# Screening crystals with the cubic perovskite structure that contain oxygen for a target maximum atomic spin moment

The search covered 10 crystals with the cubic perovskite structure that contain oxygen, and the aim was a maximum atomic spin moment of 2.941 μB, within 0.100 μB. The maximum atomic spin moment was obtained for each candidate in turn with PBE in VASP 6.6.1.

The table below lists the density of states near the Fermi level of the candidates, taken from earlier calculations.

| candidate | DOS within 0.2 eV of the Fermi level (states/eV per atom) |
|---|---|
| GaFeO3 | 0.4 |
| InFeO3 | 0.5 |
| NdNiO3 | 1.7 |
| VPbO3 | 0.4 |
| NdGaO3 | 1.4 |
| CrPbO3 | 0.6 |
| YFeO3 | 0.5 |
| BaVO3 | 0.4 |
| TiBiO3 | 0.5 |
| NdFeO3 | 1.7 |

The selection was guided by earlier results for crystals with the cubic perovskite structure that contain oxygen, in which the maximum atomic spin moment was mostly larger where the density of states near the Fermi level was higher.

1. For YFeO3, the first candidate, the maximum atomic spin moment was 2.379 μB.
2. As the value was below the target, CrPbO3 was calculated next, having a higher density of states near the Fermi level, 0.6 states/eV per atom. It gave 1.995 μB.
3. The calculation for CrPbO3 went against the rule of thumb and led away from the target. Evidently more than the density of states near the Fermi level mattered. The search went on. Since the result was too low, the search moved to NdGaO3, a crystal with a higher density of states near the Fermi level of 1.4 states/eV per atom. Its value was 2.881 μB.

With this, the crystal in question had been found, and the search concluded.